The volume per atom of Ni (hcp) is calculated at several values of biaxial strain in the (11-20) plane with PBEsol in VASP 6.6.1, until it reaches 10.209 Å³ to within 0.010 Å³. Calculations are available only at -2.4, -1.6, -0.8 and 0 %.

A first run at 0 % yields 10.402 Å³. At this stage the result is too high. It is known that stretching a crystal usually gives it more volume, so the search moved to -1.6 %, which gave 10.236 Å³. Continuing in the same direction, the next run at -2.4 % gives 10.176 Å³. The target of 10.209 Å³ falls between the results of two adjacent settings, -2.4 % and -1.6 %, and no available setting lies between these. Neither result is within the tolerance. The best available is -1.6 %, giving 10.236 Å³, and a straight-line estimate places the target near -1.96 %.